The search covers 11 crystals of space group Cm for an effective electron mass of 0.513 mₑ ± 0.006 mₑ. Each candidate is calculated separately with mBJ in VASP. Structural relaxation was done separately, with PBEsol, before these runs. For each candidate, the band gap is available from earlier calculations. The values are as follows.

```
candidate	band gap (eV)
MgZnGe2O6	3.49
ZnCdSi2O6	2.97
Mg2GeSnO6	1.70
Al5GaSb4P2	1.10
MgZn2Cd3O6	2.18
ScAlGaInO6	4.88
Al3Ga2InN6	3.57
K4AgAuSbAs	1.83
InPN2O	3.48
ScAl2InO6	5.34
GaIn3Sb3As	0.38
```

Among crystals of space group Cm, a larger band gap has mostly gone with a larger effective electron mass in earlier results. The search uses this to choose candidates.

Al3Ga2InN6 is calculated first and gives 0.298 mₑ. The result is below target. Next is ScAl2InO6, with a larger band gap of 5.34 eV, giving 0.510 mₑ. With this result inside the tolerance, this crystal is the answer. The search ends.